The question was which of 12 crystals that contain calcium had a Young's modulus of 147 GPa, within 4 GPa. I calculated the Young's modulus for one candidate at a time with PBEsol in CP2K 2026.2.

For each candidate, the mean nearest-neighbour distance from earlier calculations is shown in the table.

```
candidate                  mean nearest-neighbour distance (Å)
Sr2CaAsBr3 (P4/mmm)                                      3.029
Ca3AsBr3 (Pm-3m)                                         2.938
CaY4CdSe8 (F-43m)                                        2.761
Ca6SiBiN2 (Fm-3m)                                        2.613
CaHgC2O6 (R-3)                                           1.513
CaIn3 (Cu3Au type)                                       3.294
Ca3La3CdPb (R-3m)                                        3.527
CaSnO3 (R-3)                                             2.130
Ca3La3Cd2 (R-3m)                                         3.534
CaLiH3 (cubic perovskite)                                1.937
CaPbCl4 (R-3m)                                           2.904
Ca6SiSnN2 (Fm-3m)                                        2.612
```

Among crystals that contain calcium, earlier results showed mean nearest-neighbour distance and Young's modulus mostly moving in opposite directions: a larger mean nearest-neighbour distance usually meant a lower Young's modulus. This guided the choice. I started with Ca3La3CdPb, which gave 43 GPa. The result fell short, so the next pick was CaSnO3, which has a smaller mean nearest-neighbour distance (2.130 Å). That gave 147 GPa. Since that was close enough to 147 GPa, this crystal was the one sought.